A screen of crystals that contain platinum by formation energy

We looked for a crystal among 10 crystals that contain platinum whose formation energy is −0.84 eV/atom, with a tolerance of 0.06 eV/atom. Each candidate was calculated in turn with PBE+U in VASP.

For every candidate the mean atomic mass is already known, and we list it here.

```
candidate                mean atomic mass (u)
GdHgPt (Pnma)                             184
Gd2Hg2Pt4As3 (I4_1/amd)                   156
FePtGe2O6 (Cmmm)                           49
LiCoPtF6 (Cc)                              42
GdPt3B (P6/mmm)                           151
V2PtO6 (Cmmm)                              44
Gd2In8Pt (P4/mmm)                         130
EuPt2Bi2 (P4/nmm)                         192
Gd2In16Pd4Pt3 (Cmmm)                      127
EuAl4Ga2Pt6 (Immm)                        121
```

Among crystals that contain platinum, earlier results show that a higher formation energy is mostly found where the mean atomic mass is higher. This guided our choice.

First we calculated LiCoPtF6: −2.14 eV/atom. This is too low, so next we tried a crystal with a higher mean atomic mass: Gd2Hg2Pt4As3, whose mean atomic mass is 156 u. It gives −0.56 eV/atom. From a straight line through the last two results, the target lies at a mean atomic mass of about 136 u. The nearest candidate left is Gd2In8Pt, with 130 u, giving −0.43 eV/atom. Against our rule of thumb, Gd2In8Pt ends up further from the target. This shows that the mean atomic mass is not the only thing that counts, so we continued the search. To bring the result down, we look for a crystal with a lower mean atomic mass. EuAl4Ga2Pt6, at 121 u, gives −0.81 eV/atom. This crystal fits the target of −0.84 eV/atom, and the search ends after four runs.